### Finding the pressure that gives MoSi2 (I4/mmm) a target lattice parameter c

The aim of this search is to find the pressure at which the lattice parameter c of MoSi2 (I4/mmm) reaches 7.713 Å, within 0.005 Å. Each run is an r2SCAN calculation in the unnamed plane-wave code. The set of settings for which runs can be carried out is fixed to 0, 3, 6, 9 and 12 GPa.

The search starts at 0 GPa, where the result is 7.819 Å. A result that is too high can be corrected with a known relation, namely that pressure usually shortens the lattice parameters. Following it, the search continues at 3 GPa, which gives 7.790 Å.

The last two results define a straight line that reaches the target at about 11.0 GPa. Since the closest setting available is 12 GPa, the next run uses it and gives 7.712 Å. This result is within the tolerance, so the search ends here.